Density of TaWSi4 (Cmmm) as a function of strain along [001] under uniaxial stress

The goal is the strain along [001] under uniaxial stress at which TaWSi4 (Cmmm) has a density of 9.57 g/cm³, to within 0.01 g/cm³. Runs use PET-MAD-S 1.6 in UPET. The calculations can be run at -2.25, -1.5, -0.75 and 0 % and at no other settings.

A first run at -0.75 % yields 9.63 g/cm³. The value so far is too high. Since stretching a crystal usually lowers its density, the next setting is 0 %, which gives 9.57 g/cm³. That is close enough to the target of 9.57 g/cm³, and no further runs are needed.